Task: find, among 12 films with (110) faces, a crystal whose minimum direct gap is 4.43 eV (tolerance 0.10 eV). Method: r2SCAN, program: unnamed code, one candidate per run. The table gives the mean nearest-neighbour distance of the candidates, taken from earlier calculations.

| candidate | crystal structure | film | mean nearest-neighbour distance (Å) |
|---|---|---|---|
| GaP(110) | zinc blende | 15.4 Å | 2.3426 |
| BSbO4(110) | I4_1/amd | 4.4 Å | 1.5999 |
| Sr2SnO4(110) | Cmce | 13.0 Å | 2.1401 |
| MgZnO2(110) | P4/mmm | 17.0 Å | 2.1116 |
| Cu2SiS3(110) | Cmc2_1 | 5.4 Å | 2.1428 |
| BN(110) | zinc blende | 7.6 Å | 1.5096 |
| HfSiO4(110) | I4_1/amd | 9.4 Å | 1.7111 |
| Si2N2O(110) | Cmc2_1 | 9.4 Å | 1.6460 |
| ThSiO4(110) | I4_1/amd | 5.0 Å | 1.7530 |
| AlWO4(110) | C2/m | 4.8 Å | 1.8299 |
| ScAlN2(110) | P4/mmm | 4.3 Å | 2.0369 |
| ZrTiO4(110) | C2/m | 7.4 Å | 1.8679 |

Within films with (110) faces, earlier results show that candidates with a larger mean nearest-neighbour distance mostly have a smaller minimum direct gap. The next candidate is chosen accordingly.

1. The first candidate is ZrTiO4(110). Its minimum direct gap comes out at 3.81 eV.
2. Too low. Next is a crystal with a smaller mean nearest-neighbour distance, namely ThSiO4(110) (1.7530 Å), which gives 4.37 eV.

The tolerance is met, and the search ends with this crystal.